For InCo2Ni (I4/mmm), the question is which biaxial strain in the (001) plane yields a volume per atom of 13.077 Å³, within 0.010 Å³. The answer is sought through PBE calculations performed with GPAW. The admissible settings are limited to -1.2, 0, +1.2 and +2.4 %.

A first calculation is made at 0 %, with the result 13.184 Å³. At this stage the result is too high. It is known that stretching a crystal usually gives it more volume. The search therefore moves to -1.2 %, where the value is 13.082 Å³. The target is thereby reached within the tolerance, which ends the search after a total of two runs.